## Locating the pressure at which Al2InF9 (P4/mmm) reaches the wanted lattice parameter a

Task for Al2InF9 (P4/mmm): tune the pressure until the lattice parameter a hits 3.7987 Å, within 0.0030 Å. All runs use LDA in CP2K. The only settings we can calculate are 0, 1.5, 3 and 6 GPa.

The run at 0 GPa gives 3.8273 Å.

We know that pressure usually shortens the lattice parameters. With the value too high, the next setting is 3 GPa, and it returns 3.7969 Å.

The value is close enough to 3.7987 Å, so the search closes after two runs.